# Screening crystals that contain cadmium for a desired formation energy

Calculations with MACE-MPA-0 in MACE are used to find, among 13 crystals that contain cadmium, a crystal with a formation energy of -1.9953 eV/atom, within 0.0800 eV/atom. The candidates are treated one at a time.

Previous calculations have established the volume per atom of each candidate. The table below presents these values.

```
candidate	structure	volume per atom (Å³)
ZnCdSe2	R3m	26.85
CdCuS2	P3m1	21.70
Cd4CuAuSn4	C2	24.24
MgCdO2	R-3m	11.58
ZnCdRh4O8	F-43m	12.11
MnCdTeSe	I-4m2	31.33
Mg2Zn2CdO5	Cm	13.11
La2CdS4	spinel	29.26
ZnCd2O3	Immm	12.44
Zn4CdSeS4	R3m	22.06
Zn4Cd3CuO8	Cm	13.86
Cd3SiO5	P4/nmm	13.47
BeCdPb2As4	I-42m	26.83
```

As earlier results for crystals that contain cadmium show, those with a larger volume per atom mostly have a higher formation energy as well, and this relationship informs the order in which candidates are examined. Starting with La2CdS4, the calculated formation energy is -1.6627 eV/atom. Since the result exceeds the target, the next candidate is chosen with a smaller volume per atom. This is ZnCdSe2, with a volume per atom of 26.85 Å³, and its calculation yields -0.6569 eV/atom. Against the expected tendency, ZnCdSe2 takes the value further from the target. Evidently, the volume per atom does not determine the outcome on its own. To lower the result, a candidate with a smaller volume per atom is selected, namely Mg2Zn2CdO5 (13.11 Å³). It yields -1.9489 eV/atom. The result matches the target of -1.9953 eV/atom within the tolerance, so this crystal is identified as the one sought.